The question is which of 9 crystals of three elements has a band gap of 5.7 eV, within 0.2 eV. The band gap is calculated with MS2 in GPAW, for one candidate at a time. The crystal structures had been relaxed with PBE before these calculations.

The following table gives the mean atomic mass of every candidate. This property is known in advance.

| candidate | mean atomic mass (u) |
|---|---|
| Al2GaP3 (P3m1) | 36.10 |
| K2SnCl6 (Fm-3m) | 45.51 |
| Al4As3P (Amm2) | 45.46 |
| Si5Ge6Sn (P3m1) | 57.91 |
| LaScO3 (P3m1) | 46.37 |
| MnNi2Ge (Heusler) | 61.24 |
| Ga2AuPd (Heusler) | 110.71 |
| RbNa3F4 (Cmmm) | 28.80 |
| Ga4As3P (Cm) | 66.83 |

Earlier results for crystals of three elements show that those with a higher mean atomic mass mostly have a smaller band gap. This guides the choice.

The search begins with MnNi2Ge, which gives 0.0 eV. This is too low. So the next candidate should have a lower mean atomic mass. It is RbNa3F4, with a mean atomic mass of 28.80 u. It gives 5.7 eV. That matches the target. No further crystal needs to be checked.